At which strain along [001] under uniaxial stress does the mean nearest-neighbour distance of VW2MoS8 (Pmm2) come to 2.3669 Å, within 0.0007 Å? We answer this with PBE+D3(BJ) calculations in VASP. Only the settings -2, -1, 0, +1 and +2 % are available for runs.

Run 1 at +1 % gives 2.3797 Å. So far the result is too high, and stretching a crystal usually moves its atoms apart. The search therefore moves to -1 %, giving 2.3728 Å. A straight line through the last two runs reaches the target at about -2.7 %. The nearest available setting, -2 %, gives 2.3671 Å. This is within tolerance of the target, so the search ends.